### The product of resistivity and mean free path of crystals of the Cu3Au type: a search for a target value

We have 11 crystals of the Cu3Au type. We want one with a product of resistivity and mean free path of 7.91 ×10⁻¹⁶ Ω m², give or take 0.30 ×10⁻¹⁶ Ω m². Each candidate is calculated in turn, using PBEsol in GPAW 26.7.0. From earlier calculations, we have the following values of Fermi velocity.

| candidate | mean Fermi velocity (×10⁵ m/s) |
|---|---|
| AuPt3 | 4.0 |
| CuPt3 | 4.0 |
| NbIr3 | 6.1 |
| ScAl3 | 7.1 |
| ZrIr3 | 5.2 |
| PtRh3 | 4.1 |
| AgPt3 | 4.3 |
| Pd3Pt | 2.8 |
| HfRh3 | 4.2 |
| CuW3 | 6.3 |
| AlCu3 | 10.6 |

We can use a trend seen in crystals of the Cu3Au type. Those with a higher Fermi velocity mostly have a larger product of resistivity and mean free path.

Candidate one is HfRh3, with a result of 7.06 ×10⁻¹⁶ Ω m². With the result below the target, the search moved to AgPt3, whose Fermi velocity is higher at 4.3 ×10⁵ m/s, and obtained 6.73 ×10⁻¹⁶ Ω m². Against expectation, AgPt3 moved us away from the target. The Fermi velocity does not settle everything. We continue the search. Since the value is too low, a crystal with a higher Fermi velocity is chosen next. This is ZrIr3, with 5.2 ×10⁵ m/s, and it gives 7.70 ×10⁻¹⁶ Ω m². The search ends here. ZrIr3 comes out at 7.70 ×10⁻¹⁶ Ω m², which meets the target of 7.91 ×10⁻¹⁶ Ω m².